We want the density of Sc2GeTe3Se (Imm2) at 5.516 g/cm³, within 0.010 g/cm³. Calculations with PET-OMAD-S in UPET 0.3.1 tell us which strain along [001] under uniaxial stress achieves this. The answer has to come from a fixed set of settings, because runs are possible only at -1.5, 0, +1.5 and +3 %.

A first calculation at +1.5 % gives 5.447 g/cm³. So far the result is too low. We know that stretching a crystal usually lowers its density. This points us to 0 %, and the run there gives 5.512 g/cm³. With this value inside the tolerance, the search is complete after two runs.